### Crystals of three elements with a chosen longitudinal speed of sound

The aim is to find, among 15 crystals of three elements, a crystal whose longitudinal speed of sound is 2.73 km/s, to within 0.10 km/s. Candidates are calculated one after the other using PET-OMAD-S in UPET 0.3.1.

From earlier calculations, the candidates have the following values of volume per atom.

| candidate | volume per atom (Å³) |
|---|---|
| Li4H3Cl (Pm-3m) | 11.318 |
| Sc3In2N5 (Immm) | 11.713 |
| MgSiSe3 (R-3) | 20.932 |
| Zr3SnO8 (R-3) | 11.442 |
| VZn3N3 (P6_3/mmc) | 11.886 |
| HfTi3C4 (P-43m) | 13.523 |
| WMoC (I-4m2) | 12.249 |
| CdSO4 (Cmcm) | 13.242 |
| Al4RuOs3 (Im-3m) | 13.344 |
| Ta2SiC (P4/mmm) | 13.796 |
| Ag2ICl (P3m1) | 29.513 |
| Nb2SiC (P-6m2) | 13.575 |
| Zn3CdO4 (Pm-3m) | 10.692 |
| TiTaAl2 (Pmmm) | 16.020 |
| InAg6Si (P4/mmm) | 16.910 |

Among crystals of three elements, a larger volume per atom has mostly gone with a lower longitudinal speed of sound in earlier results. That is a useful guide for picking the next candidate.

Starting with Nb2SiC, the calculation gives 6.91 km/s.

That is above the target. Next comes Ag2ICl, with a larger volume per atom of 29.513 Å³, and it gives 2.67 km/s.

That is close enough to 2.73 km/s, which makes this the crystal the search was after.